Finding the biaxial strain in the (001) plane that gives MgSiO3 (Cmcm) a prescribed median optical transition energy

Calculations with SCAN+rVV10 in VASP are used to determine the biaxial strain in the (001) plane at which the median optical transition energy of MgSiO3 (Cmcm) equals 14.74 eV, within 0.04 eV. All structures used here had been relaxed beforehand, with HSE06. The settings at which a calculation may be performed are restricted to -3, -2, -1 and 0 %.

The search is begun at 0 %, where 14.41 eV is found. A result that is too low was obtained at the extreme setting used first. Hence only the settings on the remaining side need be considered. With −1 %, the value 14.63 eV is found. The target has been approached but not reached. Continuing in the same direction, −2 % is chosen, and 14.83 eV is obtained. No setting meets the tolerance. The neighbouring settings −2 % and −1 % give results on either side of 14.74 eV, and the nearer of them, from −2 %, is 14.83 eV. Linear interpolation between the two places the target at about −1.5 %.